Tuning the minimum direct gap of AlGa3In2N6 (Cm) by biaxial strain in the (100) plane

Task: find the biaxial strain in the (100) plane at which the minimum direct gap of AlGa3In2N6 (Cm) reaches 2.05 eV, within 0.01 eV. Calculations with HSE06@PBE in GPAW 26.7.0 answer this. The crystal structures were relaxed beforehand with PBE. At -1.2, 0, +1.2 and +2.4 % a run is possible, and at no other setting.

A first calculation at +2.4 % returns 1.92 eV. Run one took an extreme setting and fell short. Settings on one side are all that is left. Trying +1.2 % gives 1.99 eV. By a linear estimate, the target lies near +0.2 %. The next run uses the nearest setting, 0 %, and returns 2.04 eV. That is within the tolerance of the target, so the search ends.